You wanted to know which of the 12 crystals of three elements has a Young's modulus of 452 GPa, within 10 GPa. Since the Young's modulus has to be calculated for one candidate at a time, I ran them one after another with PET-OMat-S in UPET. The following table gives the mean nearest-neighbour distance of all the candidates, as found in earlier calculations.

```json
[
  {"candidate": "Mn3Cd2Te5", "structure": "R3m", "mean nearest-neighbour distance (Å)": 2.77},
  {"candidate": "TaNb3B4", "structure": "Pm-3m", "mean nearest-neighbour distance (Å)": 2.31},
  {"candidate": "AlW3C2", "structure": "P6_3/mmc", "mean nearest-neighbour distance (Å)": 2.25},
  {"candidate": "Li3PdPt6", "structure": "Pm", "mean nearest-neighbour distance (Å)": 2.67},
  {"candidate": "CsPbBr3", "structure": "cubic perovskite", "mean nearest-neighbour distance (Å)": 3.25},
  {"candidate": "Fe3CoNi8", "structure": "Pmmm", "mean nearest-neighbour distance (Å)": 2.48},
  {"candidate": "TaW2Mo", "structure": "P4/mmm", "mean nearest-neighbour distance (Å)": 2.78},
  {"candidate": "Ba2HfTe4", "structure": "I4/mmm", "mean nearest-neighbour distance (Å)": 3.00},
  {"candidate": "Cd2HgS3", "structure": "P3m1", "mean nearest-neighbour distance (Å)": 2.58},
  {"candidate": "TaNb7N8", "structure": "P-6m2", "mean nearest-neighbour distance (Å)": 2.22},
  {"candidate": "CoPdSi4", "structure": "P4/mmm", "mean nearest-neighbour distance (Å)": 2.35},
  {"candidate": "Sc3GaN4", "structure": "Cmmm", "mean nearest-neighbour distance (Å)": 2.20}
]
```

In earlier results for crystals of three elements, the ones with a larger mean nearest-neighbour distance mostly have a lower Young's modulus, so I picked candidates with that in mind. The first candidate was Li3PdPt6, with a Young's modulus of 168 GPa. To bring the value up, the next candidate needed a smaller mean nearest-neighbour distance, so I took TaNb7N8 (2.22 Å), which gave 449 GPa. This is therefore the crystal the search was meant to find, reached after two runs.